### Screening longitudinal speeds of sound of crystals that contain arsenic

Goal: find, among 9 crystals that contain arsenic, a crystal whose longitudinal speed of sound is 5.21 km/s within 0.06 km/s. Calculations use PET-OMat-S in UPET, one candidate at a time.

The table below collects the volume per atom of each candidate, known from previous calculations.

| candidate | structure | volume per atom (Å³) |
|---|---|---|
| Al4CdAs4S | R3m | 24.0 |
| MgSiAs2 | Pna2_1 | 24.2 |
| Al4AsP3 | Pm-3m | 17.0 |
| AlGa4Sb2As3 | R3m | 26.3 |
| Al2In4As3P3 | Cm | 25.8 |
| NiIrAs | P4/nmm | 13.6 |
| Ga3In2As4P | I-4m2 | 25.5 |
| B8BiSb3As4 | I-4m2 | 16.4 |
| AlGaInAs3 | Pmm2 | 25.6 |

Earlier results for crystals that contain arsenic show that those with a larger volume per atom mostly have a lower longitudinal speed of sound. This guides the choice among the candidates. First candidate: AlGa4Sb2As3, with a longitudinal speed of sound of 4.40 km/s. With the value too low, Al4CdAs4S comes next for its smaller volume per atom of 24.0 Å³, and it gives 5.35 km/s. The linear estimate from the last two results is a volume per atom of about 24.3 Å³. Of the crystals left, MgSiAs2, at 24.2 Å³, is nearest, and it gives 5.20 km/s. This is the crystal we were looking for, so the search stops here.